CoSi2 (fluorite): setting the Fermi velocity by biaxial strain in the (001) plane

For CoSi2 (fluorite), we search for the biaxial strain in the (001) plane that gives a Fermi velocity of 6.967 ×10⁵ m/s, with a tolerance of 0.030 ×10⁵ m/s. The calculations use PBEsol in GPAW. The available settings are -4.5, -3, -1.5 and 0 %. Nothing in between can be computed.

At 0 %, our first calculation gives 7.549 ×10⁵ m/s. The first run, at the outermost setting, gave a value that is too high. With that, the search can only move in one direction. Next comes -1.5 %, with a result of 7.502 ×10⁵ m/s.

Still short of the target, though moving the right way. At -4.5 %, further along, the result is 6.960 ×10⁵ m/s. The result lies within the tolerance, which completes the search. For the record, interpolation between runs gives about -4.46 % for exactly 6.967 ×10⁵ m/s.